Search for the biaxial strain in the (001) plane that brings the product of resistivity and mean free path of OsO2 (rutile) to 13.0 ×10⁻¹⁶ Ω m², within 0.2 ×10⁻¹⁶ Ω m². The values are calculated with PBEsol in the unnamed code. The calculations can be done at 0, +1, +2 and +3 % and at no other setting.

The search begins at 0 %, with a result of 15.5 ×10⁻¹⁶ Ω m². The first run used a setting at one end of the range. Its result was too high. Only settings on one side remain. The next run uses +1 % and gives 14.7 ×10⁻¹⁶ Ω m². Draw a straight line through the last two results. It meets the target at roughly +3.1 %. Next run: +3 %, giving 12.2 ×10⁻¹⁶ Ω m². The last two runs define a straight line. It hits the target near +2.4 %. The run at +2 %, the nearest setting, gives 13.0 ×10⁻¹⁶ Ω m². The result is close enough to the target 13.0 ×10⁻¹⁶ Ω m². No further run is needed.